Calculations with PBE+D3 in CP2K were used to establish at which strain along [110] under uniaxial stress the minimum direct gap of Mg3ZnO4 (Pm-3m) comes to 3.199 eV, with a tolerance of 0.004 eV. Only the settings -0.5, 0, +0.5 and +1 % can be used for the runs.

Starting at +1 % gave 3.098 eV.

A value that was too low was obtained with the first run, which used an extreme setting. Settings on one side only are left to be tried. 0 % was run next and yielded 3.198 eV. With this result inside the tolerance, the search was concluded after two runs.